My question here is which of 12 crystals of space group Imm2 that contain sulfur reaches a band gap of 0.663 eV, with a tolerance of 0.040 eV. I answered it by calculating candidates one after another with PBE in Quantum ESPRESSO 7.5. Earlier calculations provide the volume per atom of every candidate, and I collect them here.

| candidate | volume per atom (Å³) |
|---|---|
| MgZn2TeS2 | 24.2 |
| Cd7Te2Se2S3 | 29.9 |
| Zn5Te2SeS2 | 24.3 |
| PtGe3Se2S2 | 19.9 |
| Ni4S5F3 | 17.2 |
| Hg4PbS5 | 28.6 |
| MgZnPbS3 | 20.8 |
| Mg3TeSeS | 27.8 |
| Ti2SeS | 16.1 |
| ZnCd2SeS2 | 25.2 |
| MnGe3Se2S2 | 20.8 |
| NaS2N | 25.3 |

Earlier results for crystals of space group Imm2 that contain sulfur show that those with a larger volume per atom mostly have a larger band gap. I use this to guide the choice of the next candidate.

1. I began with Ti2SeS, for which the band gap comes out as 0.000 eV.
2. This is too low, so I turned to a crystal with a larger volume per atom: MgZnPbS3, whose volume per atom is 20.8 Å³. It gives 0.702 eV.

That matches the target of 0.663 eV, and the search among the crystals is complete.